One candidate at a time, r2SCAN calculations in VASP give the ionisation energy of 12 films with (100) faces that contain tin, until one reaches 4.812 eV within 0.100 eV. All structures had been relaxed with PBEsol before these calculations.

Earlier calculations give the band gap of each candidate, listed below.

```json
[
  {"candidate": "HfSnS4(100)", "crystal structure": "P2_1", "film": "18.6 Å", "band gap (eV)": 0.831},
  {"candidate": "Sn2SeS(100)", "crystal structure": "Pmn2_1", "film": "8.2 Å", "band gap (eV)": 1.207},
  {"candidate": "SnPb2S3(100)", "crystal structure": "Immm", "film": "8.3 Å", "band gap (eV)": 1.252},
  {"candidate": "Zn2GeSn2O8(100)", "crystal structure": "C2/m", "film": "10.4 Å", "band gap (eV)": 2.423},
  {"candidate": "SnPb2TeSe2(100)", "crystal structure": "Imm2", "film": "8.7 Å", "band gap (eV)": 0.776},
  {"candidate": "GeSnO4(100)", "crystal structure": "P-42_1m", "film": "9.2 Å", "band gap (eV)": 2.198},
  {"candidate": "SiGeSn(100)", "crystal structure": "Ima2", "film": "6.2 Å, H-capped", "band gap (eV)": 1.430},
  {"candidate": "Si3Sn(100)", "crystal structure": "Pmma", "film": "7.9 Å, H-capped", "band gap (eV)": 1.151},
  {"candidate": "Ca2SnO4(100)", "crystal structure": "Pbam", "film": "8.6 Å", "band gap (eV)": 2.118},
  {"candidate": "Cs2SnBrCl5(100)", "crystal structure": "I4mm", "film": "14.8 Å", "band gap (eV)": 2.811},
  {"candidate": "Si3Ge2Sn(100)", "crystal structure": "Imm2", "film": "8.0 Å, H-capped", "band gap (eV)": 1.087},
  {"candidate": "Mg10Zn3Sn2O15(100)", "crystal structure": "–", "film": "13 Å, Sn at the surface", "band gap (eV)": 1.093}
]
```

For films with (100) faces that contain tin, earlier results show band gaps and ionisation energies rising together in most cases, and the choice of candidates follows this. First, SnPb2S3(100) is calculated: 4.549 eV. Too low, so we move to a larger band gap: SiGeSn(100), with 1.430 eV, gives 4.772 eV. This is within tolerance of the target, 4.812 eV, so this crystal is the one sought. The search took two runs.